## Finding the share of Te replaced by Se that gives TiSn3Te4S4 (C2/m) a chosen longitudinal speed of sound

At which share of Te replaced by Se does the longitudinal speed of sound of TiSn3Te4S4 (C2/m) reach 3.166 km/s, within 0.020 km/s? This section answers the question with PET-OMAD-S calculations in UPET. Keep in mind that the settings are fixed in advance. Only 25, 50, 75 and 100 % can be used.

As a starting point, we take 100 %. The result is 3.654 km/s. The first run used a setting at one end of the range, and its value came out too high. Only settings on one side remain, so the next run uses 75 %. It gives 3.539 km/s.

We are closer now, but not yet there. Going further in the same direction, to 50 %, yields 3.410 km/s. From the last two runs, a linear estimate gives about 3 %. The run at 25 %, the nearest setting available, yields 3.176 km/s. That is close enough to 3.166 km/s, and no further runs are needed.